At which thickness of a film with (001) faces does the mean nearest-neighbour distance of SbO2 (C2/c) come to 1.934 Å, within 0.002 Å? This is answered with PBEsol in the unnamed code. The available runs are limited to 3.9, 6.5, 9.2 and 11.8 Å.

The first run, at 9.2 Å, gives 1.968 Å. This lies above the target. To find the direction, a second run is made at 11.8 Å. The result is 1.973 Å. The direction was wrong. The next run is therefore at 3.9 Å. It gives 1.934 Å. This is within the tolerance. The search ends here.